Finding the share of In replaced by Al that gives In6As5P (Cm) a chosen lattice parameter b

Calculations with PBE, run in Quantum ESPRESSO, can tell us at which share of In replaced by Al the lattice parameter b of In6As5P (Cm) comes to 12.1024 Å, within a tolerance of 0.0500 Å. It helps to keep in mind that the calculations cover just 0, 33.3, 66.7, 83.3 and 100 %, and nothing beyond these settings.

The first run, at 83.3 %, gives 12.2215 Å.

The value is above the target, but from one run we cannot yet tell which way the setting should change. A second run at 100 % gives 12.0798 Å. This is close enough to the target of 12.1024 Å, so the search stops after two runs.